Screening crystals of space group Pm that contain nitrogen for a target formation energy

This entry follows a search through 9 crystals of space group Pm that contain nitrogen for a formation energy of -0.417 eV/atom, within 0.040 eV/atom. Each candidate is calculated in turn with PBEsol, using the unnamed code. Earlier calculations have already provided the volume per atom for all candidates. They are:

```
candidate    volume per atom (Å³)
Si3Ge2SnN8                  11.88
AlGa2AsN2                   15.07
GeSn5N8                     15.63
Al6In2As5N3                 18.23
Si3Ge3N8                    11.39
Ta2VCN2                     10.69
Ta5Nb3C2N2                  13.49
GaIn3SbN3                   17.53
Ga6In2As5N3                 18.78
```

Among crystals of space group Pm that contain nitrogen, a larger volume per atom has mostly gone with a higher formation energy in earlier results, and the search uses that as a guide.

The search begins with Ta5Nb3C2N2, at -0.799 eV/atom. Since that is too low, we pick GaIn3SbN3, whose volume per atom is larger at 17.53 Å³. Its result is 0.080 eV/atom. The last two results, joined by a straight line, point to a volume per atom near 15.25 Å³. Of the remaining crystals, AlGa2AsN2 fits best (15.07 Å³). Its result is -0.384 eV/atom. That fits, so the search stops with this crystal.